**Choosing from crystals of space group Fm-3m by shear modulus**

Among 10 crystals of space group Fm-3m, the aim is one with a shear modulus of 20 GPa, within 3 GPa. Candidates are calculated one after another with WC in SIESTA 5.4.2. Previous calculations provide the formation energy for all candidates, as follows:

\begin{tabular}{lr}
\hline
candidate & formation energy (eV/atom) \\
\hline
BaSrHf2O6 & -3.5809 \\
HfVF6 & -3.5053 \\
K2TaBiO6 & -1.9601 \\
Ca6SbAsN2 & -1.3312 \\
Sr2TiPbO6 & -2.6133 \\
Ba2ZrSnO6 & -2.9352 \\
Ca6Sb2AsN & -1.1882 \\
TiCu3 & -0.0840 \\
TaFe3 & -0.1131 \\
Na2ZnHgH6 & -0.0441 \\
\hline
\end{tabular}

The choice of candidates rests on earlier results for crystals of space group Fm-3m: those with a higher formation energy mostly have a lower shear modulus. I started with Sr2TiPbO6. Its shear modulus comes out as 71 GPa. The result is above the target, so I took TaFe3, with a higher formation energy of -0.1131 eV/atom. It gives 87 GPa. Against the rule of thumb, TaFe3 moved the value away from the target. The formation energy evidently does not decide alone. I continued from there. Since the value is too high, the next choice is Na2ZnHgH6, whose formation energy is higher at -0.0441 eV/atom. The result is 20 GPa. So this crystal is the one that was wanted, and no further candidates need to be checked.